### Tuning the mean nearest-neighbour distance of Bi2Te3 (R-3m) by biaxial strain in the (0001) plane

The question is which biaxial strain in the (0001) plane gives Bi2Te3 (R-3m) a mean nearest-neighbour distance of 3.139 Å, within 0.002 Å. It was answered by calculations with PBE+D3 in VASP 6.6.1. Calculations are available only at the following settings: -1.2, 0, +1.2 and +2.4 %.

The first run, at 0 %, gives 3.118 Å. The value so far is too low. Since stretching a crystal usually moves its atoms apart, the next setting to try is +1.2 %, which gives 3.129 Å. From the last two runs, a linear estimate places the target at about +2.3 %. At +2.4 %, the closest available setting, the result is 3.140 Å. The search is finished: the result lies within the tolerance, reached in three runs.

For reference, here are the runs from this entry in the order in which they were done.

```
strain (%)  mean nearest-neighbour distance (Å)
0                                         3.118
1.2                                       3.129
2.4                                       3.140
```